**Setting the lattice parameter a of Si (diamond) by varying the share of Si replaced by Sn**

The aim of this part is to find the share of Si replaced by Sn at which the lattice parameter a of Si (diamond) reaches 5.5363 Å, to within 0.0500 Å, using PET-OMAD-S calculations in UPET 0.3.1. Only the settings 0, 12.5, 62.5, 75 and 100 % were available for the runs.

Starting at 0 %, the calculation returns 5.4337 Å.
A value below the target was obtained in the first run, which used a setting at one end of the range. The search is therefore continued on the one remaining side, with 62.5 %. The result is 6.1271 Å.
From a linear estimate based on the last two runs, the target should be reached at about 9 %. Running at the nearest available setting, 12.5 %, gives 5.5665 Å.
As this falls within the allowed deviation from 5.5363 Å, the search stopped here, having taken three runs in total.